I want the pressure at which AlAuI4 (R-3m) has a density of states near the Fermi level of 0.92 states/eV per atom, to within 0.01 states/eV per atom. To find it, I run PBE+D3 calculations in CP2K. All structures were first relaxed with PBE+D3(BJ), and I used them as they were. The settings available to me are 0, 0.5, 1 and 2 GPa, and nothing in between.

At 0 GPa I obtain 0.98 states/eV per atom. Starting from the extreme setting gave a value that is too high, so I move inward to 1 GPa. The result is 0.87 states/eV per atom.

From the last two points, a straight line gives roughly 0.55 GPa. The closest setting I can use is 0.5 GPa, and it gives 0.92 states/eV per atom. I am now within the tolerance of the target and stop after three runs.